Among 14 films that contain gallium, one with a work function of 4.31 eV, within 0.04 eV, was sought. Candidates were calculated one after another with PBE, using the unnamed plane-wave code. Values of mean nearest-neighbour distance from earlier calculations were available for all candidates and are given below.

```json
[
  {"candidate": "LaGa2Ni(100)", "crystal structure": "Cmmm", "film": "8.5 Å", "mean nearest-neighbour distance (Å)": 2.592},
  {"candidate": "Al5GaAs6(100)", "crystal structure": "C2/m", "film": "13.4 Å", "mean nearest-neighbour distance (Å)": 2.587},
  {"candidate": "Mn3Ga2Fe3(111)", "crystal structure": "–", "film": "8 Å, Mn at the surface", "mean nearest-neighbour distance (Å)": 2.574},
  {"candidate": "Ga2CO(11-20)", "crystal structure": "P3m1", "film": "10.0 Å", "mean nearest-neighbour distance (Å)": 1.946},
  {"candidate": "Mn3Ga2InNi6(10-10)", "crystal structure": "P-3m1", "film": "7.2 Å", "mean nearest-neighbour distance (Å)": 2.436},
  {"candidate": "Ti2AlGa(110)", "crystal structure": "Pmmm", "film": "6.9 Å", "mean nearest-neighbour distance (Å)": 2.763},
  {"candidate": "La2AlGa3Ni2(100)", "crystal structure": "Cmmm", "film": "6.4 Å", "mean nearest-neighbour distance (Å)": 2.596},
  {"candidate": "GaPt(001)", "crystal structure": "P2_13", "film": "9.9 Å", "mean nearest-neighbour distance (Å)": 2.574},
  {"candidate": "Mn2AlGa(110)", "crystal structure": "Pmmm", "film": "10.9 Å", "mean nearest-neighbour distance (Å)": 2.617},
  {"candidate": "GaIn5Pt3(100)", "crystal structure": "I-4m2", "film": "9.1 Å", "mean nearest-neighbour distance (Å)": 2.696},
  {"candidate": "Mg2Ti2GaTlAg2(110)", "crystal structure": "–", "film": "10 Å, Ga at the surface", "mean nearest-neighbour distance (Å)": 2.818},
  {"candidate": "Ga2Fe3Ni3(111)", "crystal structure": "–", "film": "8 Å, Ni at the surface", "mean nearest-neighbour distance (Å)": 2.498},
  {"candidate": "BaCaGa4P4(11-20)", "crystal structure": "P-3m1", "film": "5.9 Å", "mean nearest-neighbour distance (Å)": 2.477},
  {"candidate": "Ga4AuPtSn4(010)", "crystal structure": "–", "film": "12 Å, Ga at the surface", "mean nearest-neighbour distance (Å)": 2.740}
]
```

The search was guided by a trend seen earlier for films that contain gallium: where the mean nearest-neighbour distance was larger, the work function was mostly smaller.

For the first candidate, Ga2Fe3Ni3(111), the result was 4.72 eV. The value lay above the target, so GaIn5Pt3(100), with a larger mean nearest-neighbour distance (2.696 Å), followed. It gave 4.29 eV. This was the crystal sought, and the search ended after two runs.